Using r2SCAN in the unnamed plane-wave code, we seek the share of Sb replaced by Ge for which the lattice parameter a of In3Sb2P (P3m1) comes to 4.4625 Å, allowing a tolerance of 0.0040 Å. Only the settings 0, 5.56, 12.5 and 25 % were available for the calculations, and any answer must be drawn from them.

Starting at 12.5 %, the calculation returns 4.4367 Å. This is too low, and a single run does not show which way to go, so a second run is made at 25 %. It gives 4.3993 Å. A straight line through the last two runs reaches the target at about 3.9 %. The nearest available setting is 5.56 %, which gives 4.4623 Å. That is close enough to the target of 4.4625 Å, and the search is complete after three runs.